### AcN (wurtzite): finding the share of N replaced by Si that gives the wanted lattice parameter a

The question is at which share of N replaced by Si the lattice parameter a of AcN (wurtzite) reaches 4.2906 Å, within 0.0040 Å. I answered it with calculations using PET-OMat-S in UPET 0.3.1. The available runs are at 0, 5.56, 8.33 and 16.67 %, and computing at any other setting was not possible.

The first run, at 8.33 %, gives 4.3001 Å.

To see which way to go from a value that is too high, a second run at 16.67 % is needed. It gives 4.3511 Å.

Linearly, the last two runs point to about 6.8 %. I used 5.56 %, the nearest setting, and got 4.2796 Å.

Neither 5.56 % nor 8.33 % gets within tolerance, although 4.2906 Å lies between their results and no setting sits between them. Best of the two is 8.33 % with 4.3001 Å. Linear interpolation suggests the target corresponds to about 7.0 %.